# Dependence of the maximum zone-centre vibration frequency of La2TeO2 (I4/mmm) on share of O replaced by S

The question addressed was at what share of O replaced by S the maximum zone-centre vibration frequency of La2TeO2 (I4/mmm) would be 352 cm⁻¹, with a tolerance of 6 cm⁻¹. It was answered by a series of PBEsol calculations in VASP. No settings other than 0, 25, 50, 75 and 100 % could be used for the runs.

The first run, at 50 %, gave 394 cm⁻¹.

Being too high, the result called for a second run, since one run alone did not indicate the direction. At 75 %, the value was 372 cm⁻¹.

The last two results, joined by a straight line, pointed to roughly 98 %. Since 100 % was the nearest available setting, the run was made there, giving 340 cm⁻¹.

Between the neighbouring settings 75 % and 100 % the value passed the target of 352 cm⁻¹, yet both results remained outside the tolerance. Setting 100 % gave the closest value, 340 cm⁻¹, and a straight line through the two results reached the target near 91 %.